Using PET-OMAD-S in UPET, I looked for the biaxial strain in the (10-10) plane that brings the in-plane stress of Ba2Cu2AsP (P-6m2) to -3.77 GPa, to within 0.30 GPa. Keep in mind that we can run it at -3, -1.5, +1.5 and +3 %, and at no other setting.

At +1.5 %, the first calculation gave 1.72 GPa.
The value so far is too high. Since more stretching needs more tensile stress, the next setting belongs on the side that corrects this, so I tried -1.5 %, which gives -1.81 GPa.
Drawing a straight line through the last two results puts the target at roughly -3.2 %. The closest setting I could use was -3 %, and it gave -3.74 GPa.
This result is close enough to -3.77 GPa, so no further runs are needed. The search took three runs in total.

The runs described so far are listed below in the order they were made.

```
strain (%)  in-plane stress (GPa)
1.5                          1.72
-1.5                        -1.81
-3                          -3.74
```